Searching crystals of four elements for a crystal with a target transverse speed of sound

Among 13 crystals of four elements, I searched for one whose transverse speed of sound is 2.312 km/s to within 0.090 km/s. Each candidate was calculated separately with SevenNet-0 in SevenNet.

The mean nearest-neighbour distance of each candidate is known from earlier calculations and is listed below.

| candidate | mean nearest-neighbour distance (Å) |
|---|---|
| NaCoCuS2 (P3m1) | 2.39 |
| MgIn2N2F2 (F-43m) | 2.09 |
| Sr2ScBiO6 (P4/mmm) | 2.23 |
| Zn2PbTe2Se (Cm) | 2.66 |
| Sc4ZrHfO10 (Amm2) | 2.06 |
| ScRuBi2O6 (R3) | 2.13 |
| AlGaInN3 (Cc) | 1.96 |
| GeSnSeS3 (Ima2) | 2.50 |
| Mg3In2SiO8 (Cm) | 1.92 |
| TiAlCoRu (F-43m) | 2.59 |
| ZnCd3Te2Se2 (P3m1) | 2.68 |
| GdY3Ti4O12 (Pm) | 2.09 |
| CoNi4Pt3Si8 (Cm) | 2.34 |

Among crystals of four elements, earlier results indicate that a larger mean nearest-neighbour distance usually comes with a lower transverse speed of sound. This tells me which candidate to try.

I began with GdY3Ti4O12, whose transverse speed of sound I calculated as 3.187 km/s. The result is above the target. Next came NaCoCuS2, with a larger mean nearest-neighbour distance of 2.39 Å, which gave 2.249 km/s. This crystal is the one I was looking for.